We look among 10 crystals that contain niobium for one whose formation energy is -1.3957 eV/atom, to within 0.0900 eV/atom. Each candidate is calculated separately with r2SCAN in the unnamed code. The table lists the mean nearest-neighbour distance of every candidate, taken from earlier calculations.

| candidate | structure | mean nearest-neighbour distance (Å) |
|---|---|---|
| NbAl2Ni | Heusler | 2.649 |
| Nb3W | Fm-3m | 2.824 |
| TaNbC2 | Fd-3m | 2.229 |
| Nb3Ge | Pm-3n | 2.650 |
| HfNbVN3 | I4mm | 2.107 |
| Ca3NbVO8 | Cm | 1.890 |
| Nb3Al2WC2 | P3m1 | 2.325 |
| TiNbMo2 | Cmmm | 2.707 |
| NbSi2 | P6/mmm | 2.561 |
| NbBiO4 | I4_1/a | 1.966 |

In earlier results for crystals that contain niobium, mean nearest-neighbour distance and formation energy mostly rise together: a larger mean nearest-neighbour distance, a higher formation energy. That tells us where to look. The first run, for TiNbMo2, gives -0.0713 eV/atom. The result is above the target, so we move to a smaller mean nearest-neighbour distance. Nb3Al2WC2 has 2.325 Å and gives -0.4824 eV/atom. Too high. So next a crystal with a smaller mean nearest-neighbour distance: HfNbVN3, whose mean nearest-neighbour distance is 2.107 Å. It gives -1.3899 eV/atom. That fits, so the search stops with this crystal after three runs.